Among 15 crystals that contain tantalum, the goal is a band gap of 1.436 eV, within 0.100 eV. Candidates are calculated individually with RPBE using SIESTA. Before these calculations, the structures had been relaxed with a different method, PBEsol. The mean atomic mass is already known for every candidate, as listed below.

```
candidate,structure,mean atomic mass (u)
TaSi2,Fddd,79.04
TiTa,Cmmm,114.41
Ta2Sn2O7,Fd-3m,64.66
LuYTa2O8,C2,62.81
Ta2Cd2O7,Fd-3m,63.52
Y2TaNbO8,P2,48.30
Li2TaNbO6,R3,38.37
Na2TaNbO6,R3,41.58
TaNbC2,P4/mmm,74.47
ScTaNb2Mn2,Imm2,86.93
HfTa,Cmmm,179.72
Ta3N5,Cmcm,76.61
TaV2SbO10,P4,40.33
TaMoCN,P3m1,75.73
TaSi2Ge2C,P3m1,65.73
```

In crystals that contain tantalum, the mean atomic mass and band gap have tended to move in opposite directions in earlier results: a higher mean atomic mass mostly means a smaller band gap. That guides the search.

For the first calculation I took TaSi2. The result is 0.000 eV. This is too low. Going to a lower mean atomic mass leads to Y2TaNbO8, at 48.30 u, which gives 3.552 eV. From a straight line through the two most recent results, the target should sit at a mean atomic mass of about 66.61 u. The best match left is TaSi2Ge2C at 65.73 u, giving 0.000 eV. A straight line through the last two results puts the target at a mean atomic mass of about 58.68 u. Of the remaining candidates, LuYTa2O8 is closest, at 62.81 u, and it gives 4.083 eV. The value is above the target. A crystal with a higher mean atomic mass is needed, so I took Ta2Sn2O7 (mean atomic mass of 64.66 u), and it gives 1.436 eV. This crystal matches the target within tolerance, which ends the search.